We searched for the strain along [1-100] under uniaxial stress that brought the mean nearest-neighbour distance of Sr2AlIn2Pb (P3m1) to 3.1197 Å, within 0.0009 Å, using PBE calculations in GPAW. Calculations were possible only at 0, +1.2, +2.4 and +3.6 %, so the search was restricted to these settings.

The search began with a run at 0 % and a result of 3.1025 Å. The next setting followed from physics: stretching a crystal usually moves its atoms apart. As the value was too low, we ran +2.4 %, which gave 3.1162 Å. The last step went the right way but not far enough, so the next run was made further on, at +3.6 %. It gave 3.1201 Å. That result was close enough to 3.1197 Å, so the search stopped after three runs. An interpolation between the runs gave about +3.48 % as the setting for exactly 3.1197 Å.